At which biaxial strain in the (11-20) plane does the minimum direct gap of AlGaIn2O6 (R3) reach 2.10 eV, within 0.02 eV? We answer this with calculations using LDA in GPAW. The geometry of each crystal comes from an earlier relaxation with PBEsol, a separate method. Runs are available at 0, +1, +2 and +3 % and at no other settings.

We start at 0 % and get 2.22 eV.

The value from the first run, made at the end of the range, is too high. The remaining settings all lie on one side, so +2 % comes next. It yields 1.95 eV.

From a linear estimate through the last two runs we get about +0.9 %, so we run at the nearest available setting, +1 %. It gives 2.09 eV.

This lies within the tolerance, so we are done.

For reference, here are all the runs from this section, in the order they were carried out.

| strain (%) | minimum direct gap (eV) |
|---|---|
| 0 | 2.22 |
| 2 | 1.95 |
| 1 | 2.09 |